**Finding the pressure that gives MgGeO3 (C2/c) a chosen minimum direct gap**

At what pressure does the minimum direct gap of MgGeO3 (C2/c) reach 4.39 eV, to within 0.01 eV? We answer this with calculations using HSE06@PBE in GPAW. Structural relaxation was done beforehand, with PBE. Calculations can only be run at the following settings: 0, 1.5, 3, 4.5 and 6 GPa.

At 0 GPa, the first calculation gives 4.31 eV. At the extreme setting the value is too low. With no setting further out to try, the search has to continue on the opposite side, and 1.5 GPa is the next candidate. Its result is 4.35 eV. From a straight line through the two most recent points, the target lies near 3.0 GPa. At 3 GPa, the nearest available setting, the result is 4.39 eV. The target of 4.39 eV is met within the tolerance, and the search ends here.